# Finding the strain along [0001] under uniaxial stress that gives WSi2 (P6_222) the wanted extinction coefficient at 193 nm

The target is an extinction coefficient at 193 nm of 3.654 for WSi2 (P6_222), within 0.007. I varied the strain along [0001] under uniaxial stress and calculated each setting with r2SCAN (shifted to the HSE06 gap) in VASP. The runs are limited to -1, 0, +1 and +2 %.

At 0 %, the first result is 3.790.

The value is above the target. With a single run the direction is unclear, so I tried -1 %. That gives 3.793.

That step went the wrong way. So I tried +1 %, on the other side. It gives 3.715.

From the last two runs, a linear estimate gives about +2.6 %. The closest available choice is +2 %. The result there is 3.652.

That is close enough to the target of 3.654, and I stopped there.